Using PBE+D4 in CP2K 2026.2, we look for the biaxial strain in the (110) plane at which Li2AuAsTe4 (P-42m) reaches a density of 5.649 g/cm³, allowing a deviation of 0.004 g/cm³. We cannot choose the setting freely, because runs are possible only at -2.4, -1.6, -0.8 and 0 %.

At 0 %, the starting point, the result is 5.624 g/cm³. As stretching a crystal usually lowers its density, and the present value is too low, the search moves towards -1.6 %. With this setting we obtain 5.678 g/cm³. A linear estimate based on the last two runs places the target at roughly -0.74 %. At -0.8 %, the closest setting we can use, the result is 5.651 g/cm³. This result is close enough to the target of 5.649 g/cm³, and the search stops after three runs.